**Target minimum optical phonon frequency: a search through crystals that contain arsenic**

Which of 14 crystals that contain arsenic reaches a minimum optical phonon frequency of 33 cm⁻¹? A deviation of up to 2 cm⁻¹ is accepted. The candidates are calculated one after the other, using PET-OMat-S+D3(BJ) in UPET 0.3.1. For each candidate, the bulk modulus was calculated earlier. The table below collects these values.

```
candidate,structure,bulk modulus (GPa)
Ga5InBi3As3,P3m1,48.83
AlIn4As5,I-4m2,56.74
Sb3AsTe4Se2,R3m,34.57
AlInSbAs,P3m1,53.24
Al5As2P3,R3m,82.03
Al2InAsP2,I-4m2,75.51
Al7Sb3As3P,P1,66.20
GaBAsN,Amm2,87.51
Mg2AsI,R3m,25.55
GaAlAs2,R3m,69.85
In4BSb3As2,Cm,53.69
Ga3BSbAs3,Cm,70.22
Al2Ga5InAs8,Cm,64.93
SbAsTe2S,R3m,40.08
```

For crystals that contain arsenic, earlier results link the bulk modulus to the minimum optical phonon frequency. A higher bulk modulus mostly means a higher minimum optical phonon frequency. Candidates are chosen accordingly. Run 1: Al2Ga5InAs8. Result: 36 cm⁻¹. Since the value is too high, AlIn4As5 follows. Its bulk modulus of 56.74 GPa is lower. The calculation gives 42 cm⁻¹. The rule of thumb fails for AlIn4As5. Its result lies further from the target. Other factors besides the bulk modulus matter. Since the value is too high, AlInSbAs follows. Its bulk modulus of 53.24 GPa is lower. The calculation gives 34 cm⁻¹. This crystal matches the target of 33 cm⁻¹. The search is complete after three runs.